### Determination of the biaxial strain in the (001) plane that yields a prescribed in-plane stress in Si2GeSnO8 (P1)

Calculations with PBEsol in VASP 6.6.1 are used to find the biaxial strain in the (001) plane for which Si2GeSnO8 (P1) attains an in-plane stress of 0.66 GPa, to within 0.07 GPa. The settings considered here are restricted to -2.4, -1.2, +1.2 and +2.4 %.

An initial run is made at -2.4 % and results in -0.71 GPa. It is known that more stretching needs more tensile stress. With the current value too low, the calculation was therefore repeated at +1.2 %, which yielded 0.33 GPa. From a straight line through the two most recent results, the target is expected at about +2.3 %. The run is made at +2.4 %, the nearest available setting, and gives 0.66 GPa. This lies within the tolerance, and the search was concluded after three runs.